A target formation energy among crystals that contain chromium

The question: which of 10 crystals that contain chromium has a formation energy of −0.71 eV/atom, within 0.06 eV/atom? The formation energy is calculated with PBE in SIESTA 5.4.2, one candidate at a time. The table gives the known mean atomic mass of each candidate:

```
candidate	structure	mean atomic mass (u)
CrAlMo4N6	R3	45.57
Cr2CuO4	I4_1/amd	33.08
ZrHfCr2W2	Imm2	123.56
Zn2Cr3AlS8	R-3m	40.73
CaCrB2O6	R-3	20.97
NaCrSe2	R-3m	58.23
Ti2CrWC4	R-3m	47.45
Nb3CrN4	R-3m	48.34
TiCrSe2	P-3m1	64.45
CrCoF4	Cmmm	31.15
```

Earlier results for crystals that contain chromium show a trend. Those with a higher mean atomic mass mostly have a higher formation energy. We use this to guide the choice.

We calculate Cr2CuO4 first. Its formation energy is −1.68 eV/atom.

Below the target, so we move to a higher mean atomic mass. TiCrSe2 (64.45 u) yields −0.72 eV/atom.

This crystal is the one sought. The search took two runs.